**Finding the wanted elastic constant C33 among crystals that contain zinc**

Using SevenNet-0 in SevenNet 0.13.0, we calculate the elastic constant C33 of 10 crystals that contain zinc one at a time until one lies within 6.0 GPa of 56.0 GPa. Earlier calculations give the mean nearest-neighbour distance for every candidate. These values are collected in the following table.

| candidate | structure | mean nearest-neighbour distance (Å) |
|---|---|---|
| Zn7HgTe2S6 | P3m1 | 2.410 |
| ZnAg2GeS4 | I-42m | 2.357 |
| Sc2Zn2CdO6 | R3m | 2.046 |
| Mn2ZnNi | P4/mmm | 2.551 |
| Mg2Zn3Cd2O7 | R3m | 2.022 |
| Zn6SeSO4 | P-3m1 | 2.258 |
| MgZn2CuO4 | P-42m | 1.992 |
| ZnAg2PbS4 | I-42m | 2.442 |
| LiZn5O3F5 | R3m | 2.013 |
| Li3ZnSn | R3m | 2.745 |

Within crystals that contain zinc, earlier results show that the elastic constant C33 is mostly lower when the mean nearest-neighbour distance is larger. Candidates are chosen with this in mind.

1. For Sc2Zn2CdO6, the first candidate, the calculation gives 210.9 GPa.
2. The value is too high. Li3ZnSn, with a larger mean nearest-neighbour distance of 2.745 Å, comes next and gives 59.1 GPa.

The result matches the target of 56.0 GPa, so this is the crystal sought. The search ends after two runs.